For CaMg2Bi2 (P-3m1), we vary the biaxial strain in the (0001) plane until the volume per atom matches 30.21 Å³ to within 0.04 Å³, calculated with r2SCAN in VASP. The accessible settings are restricted to -0.5, 0, +0.5 and +1 %.

The first run, at 0 %, gives 30.08 Å³. The value obtained so far is too low. It is known that stretching a crystal usually gives it more volume, so the search moves to +1 % and obtains 30.50 Å³. Drawing a straight line through the last two results points to about +0.31 %. The run at +0.5 %, closest to this, gives 30.29 Å³. The target of 30.21 Å³ is bracketed by the neighbouring settings 0 % and +0.5 %, and no setting lies in between. Of the two, +0.5 % comes closer with 30.29 Å³, still outside the tolerance. Linear interpolation suggests about +0.31 %.